Pressure needed for a chosen lattice parameter a in NaCl (rock salt)

We look for the pressure at which NaCl (rock salt) has a lattice parameter a of 5.33 Å. A deviation of up to 0.01 Å is accepted. Each run is a PBEsol calculation with SIESTA. Only the settings 0, 2, 4 and 6 GPa are available for runs.

Starting point: 0 GPa. This gives 5.62 Å.

So far the result is too high. From physics, pressure usually shortens the lattice parameters. The next setting is chosen on the side this points to. 2 GPa gives 5.50 Å.

A straight line through the last two runs reaches the target at about 4.8 GPa. The nearest available setting is 4 GPa, which gives 5.40 Å.

The last two runs suggest, by a straight line, a setting of about 5.4 GPa. The closest we can use is 6 GPa. It gives 5.33 Å.

That is close enough to 5.33 Å. We stop after four runs.